Matching a required change in volume per atom within a set of selenium-doped crystals

Out of 16 selenium-doped crystals, the search looks for one with a change in volume per atom of 1.378 % ± 0.090 %. Each candidate is calculated in turn with Stillinger-Weber in LAMMPS.

The distance to the site's neighbours of each candidate is known from earlier calculations and is listed below.

| candidate | crystal structure | defect | mean distance to neighbours (Å) |
|---|---|---|---|
| HgTe | zinc blende | Se-doped, cell of 32 atoms | 2.66 |
| Zn3CdTeS3 | P3m1 | Se-doped, cell of 32 atoms | 2.46 |
| HgS | zinc blende | Se-doped, cell of 32 atoms | 2.61 |
| ZnS | zinc blende | Se-doped, cell of 32 atoms | 2.43 |
| Zn2TeS | R3m | Se-doped, cell of 28 atoms | 2.51 |
| Cd3HgTe4 | P-43m | Se-doped, cell of 32 atoms | 2.66 |
| Zn2HgS3 | P3m1 | Se-doped, cell of 36 atoms | 2.52 |
| CdZnS2 | P3m1 | Se-doped, cell of 36 atoms | 2.50 |
| ZnCd3S4 | P-43m | Se-doped, cell of 32 atoms | 2.55 |
| CdHgS2 | P6_3mc | Se-doped, cell of 32 atoms | 2.59 |
| Hg2TeS | R3m | Se-doped, cell of 28 atoms | 2.62 |
| CdS | wurtzite | Se-doped, cell of 36 atoms | 2.59 |
| ZnCdHgS3 | Cm | Se-doped, cell of 36 atoms | 2.57 |
| ZnCd5S6 | P3m1 | Se-doped, cell of 36 atoms | 2.53 |
| Cd5Te4S | R3m | Se-doped, cell of 30 atoms | 2.64 |
| HgCdTe2 | P-4m2 | Se-doped, cell of 32 atoms | 2.66 |

The choice of candidate is guided by earlier results for selenium-doped crystals: where the distance to the site's neighbours is larger, the change in volume per atom is mostly smaller. Se-doped Cd3HgTe4 is taken first. Its change in volume per atom comes out as -1.188 %. Too low, so the search moves to a smaller distance to the site's neighbours. Se-doped CdZnS2, with 2.50 Å, gives 0.730 %. A linear estimate from the last two results places the target near a distance to the site's neighbours of 2.45 Å. The closest remaining candidate is Se-doped Zn3CdTeS3, at 2.46 Å, which yields -1.632 %. The result for Se-doped Zn3CdTeS3 does not follow the rule of thumb and lies further from the target. The distance to the site's neighbours alone is thus an incomplete guide. Since the result is below target, Se-doped ZnS is chosen for its smaller distance to the site's neighbours of 2.43 Å. It gives 1.390 %. This crystal is the one that was sought, and the search ends here.